Finding a wanted minimum direct gap among films that contain phosphorus

Among 11 films that contain phosphorus, I wanted to find one with a minimum direct gap of 0.53 eV, allowing 0.09 eV. Rather than calculating all of them, I computed the minimum direct gap with PBEsol in Quantum ESPRESSO 7.5 for one candidate after another. From earlier calculations, the mean nearest-neighbour distance of each candidate is already known. I list these values in the following table.

| candidate | crystal structure | film | mean nearest-neighbour distance (Å) |
|---|---|---|---|
| AlPO4(001) | P2_1 | 4.5 Å | 1.57 |
| Sb2PClO(100) | P4/nmm | 7.8 Å | 2.39 |
| AlGa3As2P2(010) | Cm | 7.9 Å | 2.36 |
| MgZn2P2(11-20) | P-3m1 | 3.9 Å | 2.39 |
| Ba2TlPCl2(11-20) | P-6m2 | 6.6 Å | 2.97 |
| NaLaCd4P4(100) | P2/m | 21.0 Å | 2.64 |
| AlGa3As3P(010) | Cm | 7.9 Å | 2.39 |
| AlGaPN(010) | Cm | 3.5 Å | 1.93 |
| AlGa2In2P5(11-20) | R3m | 7.9 Å | 2.37 |
| AlInP2(11-20) | R3m | 10.0 Å | 2.39 |
| In3SbP2(11-20) | P3m1 | 4.3 Å | 2.54 |

For films that contain phosphorus, previous results indicate that the minimum direct gap is mostly smaller when the mean nearest-neighbour distance is larger. This tells me which candidate to take next.

For AlGa3As3P(010), the first candidate, I obtain 1.46 eV. Too high. The next choice is therefore NaLaCd4P4(100), with a larger mean nearest-neighbour distance of 2.64 Å. Its result is 0.85 eV. The result is above the target. Moving to a larger mean nearest-neighbour distance, I took Ba2TlPCl2(11-20), at 2.97 Å, which gives 0.19 eV. In all, I made three runs in this search. On the evidence of those runs and of the rule by which candidates were chosen, the crystal I was seeking should have a mean nearest-neighbour distance between 2.64 Å and 2.97 Å, but no candidate left untried lies in that interval. The closest value among my results was 0.85 eV, obtained for NaLaCd4P4(100).